**How the strain along [0001] under uniaxial stress was adjusted to set the mean nearest-neighbour distance of Y2Te2O (P-6m2)**

We searched for the strain along [0001] under uniaxial stress at which Y2Te2O (P-6m2) had a mean nearest-neighbour distance of 2.696 Å, allowing a deviation of 0.001 Å. All runs used AM05 in VASP. We restricted ourselves to -2, -1, 0, +1 and +2 %, because no calculations could be carried out at any other setting.

As a starting point we chose +1 %. The result was 2.708 Å.

At this point the value was too high. We knew that stretching a crystal usually moves its atoms apart, so we chose 0 % as the next setting, on the side that this pointed to. It gave 2.704 Å.

Using a linear estimate from the last two runs, we expected the target at about −2.0 %. The run at −2 %, the nearest available setting, gave 2.696 Å.

Since this was close enough to the target of 2.696 Å, no further runs were needed.